We search 11 crystals of space group R3m for one with a formation energy of −0.17 eV/atom, within 0.04 eV/atom, and calculate each candidate in turn with PBEsol in VASP.

For each candidate, we already know the volume per atom from previous calculations. The table collects these values.

| candidate | volume per atom (Å³) |
|---|---|
| ZnHg7Te5Se3 | 31.6 |
| TiNbMoC2 | 11.9 |
| ZnGaPS | 19.7 |
| Cr3PO7 | 11.3 |
| YSc3In3N7 | 12.2 |
| ZrHfAl4C5 | 11.8 |
| Al5AsP2N2 | 16.5 |
| FeSbO3 | 12.0 |
| Cs3RbAu7Sn2 | 30.4 |
| Al3Ga4As7 | 22.8 |
| CdCu4S5 | 18.2 |

The choice of candidates follows earlier results for crystals of space group R3m, in which those with a larger volume per atom mostly show a higher formation energy.

The first candidate is CdCu4S5, and its formation energy comes out as −0.24 eV/atom.

Too low, so we pick ZnGaPS, with a larger volume per atom of 19.7 Å³, and get −0.59 eV/atom.

Contrary to the rule of thumb, the value for ZnGaPS lies further off, so the volume per atom is not the whole story. We need a higher result, so we take Al3Ga4As7, with a larger volume per atom of 22.8 Å³. The calculation gives −0.36 eV/atom.

The value falls short, and Cs3RbAu7Sn2 (volume per atom 30.4 Å³, which is larger) comes next, giving −0.32 eV/atom.

Since the value is too low, we try ZnHg7Te5Se3, which has a larger volume per atom (31.6 Å³). It gives −0.18 eV/atom.

ZnHg7Te5Se3 gives −0.18 eV/atom and so meets the target of −0.17 eV/atom.